## The shear modulus of crystals of three elements: picking a crystal that meets a target

The task: among 9 crystals of three elements, find one with a shear modulus of 15.83 GPa, give or take 2.00 GPa. Each candidate is calculated separately with SevenNet-0+D3(BJ), using SevenNet.

Here is the mean nearest-neighbour distance of each candidate, taken from earlier calculations.

| candidate | structure | mean nearest-neighbour distance (Å) |
|---|---|---|
| Al5Sb4As | Imm2 | 2.577 |
| GaInS2 | P6_3mc | 2.440 |
| TaNb5O15 | P1 | 1.930 |
| ZrGeO4 | Pmn2_1 | 1.956 |
| Rb2K3Cl5 | C2/m | 3.272 |
| Al2InP3 | Imm2 | 2.385 |
| HfPtS4 | P2/m | 2.429 |
| ZnGeN2 | R3m | 1.882 |
| CdH2O2 | Cm | 1.243 |

For crystals of three elements, earlier results show the mean nearest-neighbour distance and the shear modulus mostly moving in opposite directions, so a larger mean nearest-neighbour distance suggests a lower shear modulus. That guides our choice.

The first candidate is ZnGeN2. Its shear modulus comes out as 66.17 GPa. Too high a result points to a larger mean nearest-neighbour distance, and Rb2K3Cl5, at 3.272 Å, is calculated next, yielding 10.16 GPa. This is too low, so a crystal with a smaller mean nearest-neighbour distance is chosen next: GaInS2, with a mean nearest-neighbour distance of 2.440 Å. It gives 14.21 GPa. So this crystal is the one we were looking for.